Crystals that contain magnesium with a chosen effective hole mass

Question: which of 11 crystals that contain magnesium has an effective hole mass of 0.160 mₑ, within 0.030 mₑ? The effective hole mass is calculated with PBEsol+U in VASP, one candidate at a time. A relaxation with PBEsol preceded these calculations. We start from known values. Earlier calculations give the following band gap for the candidates:

\begin{tabular}{lrr}
\hline
candidate & structure & band gap (eV) \\
\hline
MgTiO3 & Imma & 2.5 \\
MgZnHgTe3 & Imm2 & 0.7 \\
MgAl2Se4 & spinel & 1.7 \\
MgCd3SeS3 & R3m & 1.3 \\
MgTi2NiO6 & R3 & 3.3 \\
MgZnCd2Te4 & I-4 & 1.3 \\
MgZn2CdS4 & P3m1 & 1.8 \\
MgZnCd2Se4 & I-4 & 1.2 \\
Mg3Zn2CdSe3S3 & P31m & 1.9 \\
MgZnCd2Te2Se2 & P1 & 1.1 \\
MgZnAl4Se8 & F-43m & 1.7 \\
\hline
\end{tabular}

For crystals that contain magnesium, a larger band gap mostly goes with a larger effective hole mass. We use this to pick the next candidate. Mg3Zn2CdSe3S3 is calculated first. It gives 0.365 mₑ. The last result is too high. So a crystal with a smaller band gap is next: MgAl2Se4, with 1.7 eV. It gives 0.618 mₑ. For MgAl2Se4 the value went the wrong way. The rule of thumb failed here. The band gap is not the only factor. The search continues. Since the result is too high, the next candidate has a smaller band gap. This is MgZnCd2Te2Se2, with 1.1 eV. Its result: 0.238 mₑ. Too high. Next comes a crystal with a smaller band gap, MgZnHgTe3 (0.7 eV). Result: 0.178 mₑ. The tolerance is met, so this is the crystal we wanted.